# Matching a set band gap: survey of crystals of space group R-3m

Which of 9 crystals of space group R-3m has a band gap of 4.52 eV, within 0.20 eV? Candidates are calculated one by one, using MN12-SX in VASP. The crystal structures were relaxed beforehand with r2SCAN.

Known values of mean atomic mass for the candidates are as follows.

```
candidate	mean atomic mass (u)
Sc2GaIn2N5	46
YSc2In2N5	48
Zr2Hf2C3N	74
Ta2WB6	68
KN3	20
LaAgO2	70
AlAgO2	42
GaAgO2	52
CdCN2	38
```

Past results for crystals of space group R-3m suggest that a higher mean atomic mass mostly means a smaller band gap, and this is used to guide the search. First candidate: Sc2GaIn2N5, giving a band gap of 2.35 eV. Next comes KN3, chosen for its lower mean atomic mass of 20 u because the last result was too low, and it yields 4.46 eV. This crystal meets the requirement, and no further candidates need checking.